At which strain along [001] under uniaxial stress does the volume per atom of BaSrHfTiO6 (Pmmm) reach 13.55 Å³, within 0.01 Å³? I answer this with PBE+U calculations in SIESTA. The workflow only runs at a fixed set of settings, so I can choose among -3, -2, -1 and 0 % and no other values.

I start at 0 %, which gives 13.69 Å³.

At this point the result was too high. It is known that stretching a crystal usually gives it more volume, so the next run used −1 % and gave 13.61 Å³.

A linear estimate from the last two runs puts the target near −1.7 %, so I run at −2 %, the closest setting available. It gives 13.55 Å³.

The value is within the tolerance, which completes the search in three runs.